## Candidates among crystals of three elements with a prescribed transverse speed of sound

Which of 10 crystals of three elements has a transverse speed of sound of 3.16 km/s, within 0.07 km/s? The transverse speed of sound is calculated for one candidate at a time, with rVV10 in the unnamed code. For each candidate, the volume per atom had already been calculated. These values are collected in the table below.

<table>
<tr><th>candidate</th><th>volume per atom (Å³)</th></tr>
<tr><td>HfPdTe4 (P2/m)</td><td>29.258</td></tr>
<tr><td>TiInP2 (P4/mmm)</td><td>19.162</td></tr>
<tr><td>Y2InCu (P4/mmm)</td><td>24.473</td></tr>
<tr><td>Zn2HgS3 (P1)</td><td>20.545</td></tr>
<tr><td>YInP2 (P4/mmm)</td><td>23.003</td></tr>
<tr><td>Co3IrSi4 (R3)</td><td>11.783</td></tr>
<tr><td>Ge7SnTe4 (Cm)</td><td>30.206</td></tr>
<tr><td>ZnWO4 (P2/c)</td><td>11.402</td></tr>
<tr><td>ZnPbS2 (P6_3mc)</td><td>24.828</td></tr>
<tr><td>Ga4BiSb3 (I4mm)</td><td>27.360</td></tr>
</table>

The choice was guided by earlier results for crystals of three elements, in which the transverse speed of sound is mostly lower where the volume per atom is larger.

1. The search begins with Y2InCu, which gives 2.23 km/s.
2. With the result too low, TiInP2 is taken next, as its volume per atom of 19.162 Å³ is smaller. It gives 3.16 km/s.

The target 3.16 km/s is thereby met, so this crystal was taken as the one looked for.